# The volume per atom of Zn5Cd3Se3S5 (Cm) as a function of share of Zn replaced by Mg: locating a target value

This protocol describes a search for the share of Zn replaced by Mg at which the volume per atom of Zn5Cd3Se3S5 (Cm) equals 23.59 Å³ within 0.10 Å³. All runs use PBE in VASP 6.6.1. No settings other than 0, 20, 60, 80 and 100 % can be used for a run.

Run 1 is made at 60 %. Result: 24.71 Å³. Too high. To learn the direction, we make a second run at 80 %, which yields 25.13 Å³. From a linear estimate through the two most recent runs, the target should lie at about 7 %. The next run is at 0 %, the nearest available setting, and gives 23.55 Å³. This lies within the tolerance around the target of 23.59 Å³, so the search ends after three runs.